### Screening crystals that contain aluminium by formation energy

I searched 9 crystals that contain aluminium for a formation energy of -0.323 eV/atom, allowing 0.060 eV/atom. The calculations were made with PBEsol in VASP 6.6.1, one candidate after another. As a starting point, here are the mean nearest-neighbour distances of the candidates from earlier calculations.

```
candidate   structure  mean nearest-neighbour distance (Å)
ZnAlGaO4          R3m                               1.9256
ScAl4BN6         P3m1                               1.8245
Lu2AlGaB8        Amm2                               1.9535
Al2PN           P-4m2                               2.0581
TiTaAl2          Cmmm                               2.7982
AlGaCdTe4         I-4                               2.6600
LaMg2Al3       P6/mmm                               2.8963
Al2NiCu4Ag         Pm                               2.5373
Y2Sc2AlN5         R3m                               2.2523
```

In earlier results for crystals that contain aluminium, the mean nearest-neighbour distances and formation energies mostly rise together, a larger mean nearest-neighbour distance going with a higher formation energy. I used this when choosing among the candidates. The first calculation, for ScAl4BN6, gave -1.284 eV/atom. The result being too low, the next candidate was Y2Sc2AlN5, which has a larger mean nearest-neighbour distance (2.2523 Å). It gave -1.743 eV/atom. Against the rule of thumb, Y2Sc2AlN5 took the value away from the target, which shows that the mean nearest-neighbour distance is not all that counts. The search continued from there. As the value was too low, I moved to LaMg2Al3, whose mean nearest-neighbour distance of 2.8963 Å is larger. It gave -0.177 eV/atom. On a straight line through the two latest results, the target corresponds to a mean nearest-neighbour distance of about 2.8363 Å. Among the remaining crystals, TiTaAl2 is closest at 2.7982 Å. It gave -0.327 eV/atom. That result identifies the crystal I was looking for, and no further candidates were examined.